Using mBJ in VASP 6.6.1, I searched 10 crystals that contain silicon for a band gap of 3.818 eV, within 0.200 eV, one calculation at a time. The geometries were relaxed beforehand, using PBE.

The table gives the mean atomic mass of each candidate, which I knew beforehand:

| candidate | structure | mean atomic mass (u) |
|---|---|---|
| Si3Ge3N8 | Cc | 29.6 |
| CrAg6SiO8 | R3 | 53.5 |
| Zn3Si2GeN6 | P31m | 34.1 |
| Co3RhSi4 | R3 | 49.0 |
| TiSi2SnO8 | Pmmm | 29.2 |
| Si3SnO8 | C2 | 27.6 |
| Ni4SiGeO8 | F-43m | 33.1 |
| Sr2SiCO6 | R32 | 31.1 |
| K2SiO3 | C2/c | 25.7 |
| TiNiSi | half-Heusler | 44.9 |

To pick the next candidate, I leaned on a pattern seen in earlier results for crystals that contain silicon: where the mean atomic mass is higher, the band gap is mostly smaller.

I started with Sr2SiCO6, which gives 6.065 eV. Since the value is too high, I chose Zn3Si2GeN6, with a mean atomic mass of 34.1 u, which is higher. The result is 0.584 eV. Fitting a straight line to the last two results suggests a mean atomic mass of about 32.3 u. The nearest remaining candidate, Ni4SiGeO8 with 33.1 u, gives 3.804 eV. At 3.804 eV, Ni4SiGeO8 hits the target. I needed three runs to get there.